**Matching a required minimum direct gap across crystals of three elements**

Among 8 crystals of three elements, the crystal with a minimum direct gap of 1.0 eV, within 0.1 eV, was searched for by calculating candidates individually with r2SCAN in the unnamed plane-wave code. For reference, the previously calculated formation energy of each candidate is given in the table.

```
candidate         structure  formation energy (eV/atom)
NaAgTe               P4/nmm                       -0.66
Hf3SnO8               I-42m                       -3.25
TiSO5                  Pnma                       -2.22
ZrSi5N8                R-3m                       -0.97
Mg4Zn3O7               C2/m                       -2.36
Rb2SnCl6              Fm-3m                       -1.76
KZnF3      cubic perovskite                       -2.83
CaWS4                I4_1/a                       -1.09
```

For crystals of three elements, previous calculations indicate that those with a higher formation energy mostly have a smaller minimum direct gap, and the next candidate was chosen on this basis.

We began with Hf3SnO8, for which the minimum direct gap was calculated to be 4.5 eV. With the result above the target, the search moved to Rb2SnCl6, whose formation energy is higher at -1.76 eV/atom, and obtained 3.1 eV. To lower the value, a candidate with a higher formation energy was selected. NaAgTe, with -0.66 eV/atom, gave 1.0 eV. As the value lies within the tolerance, this is the crystal sought, found after three runs.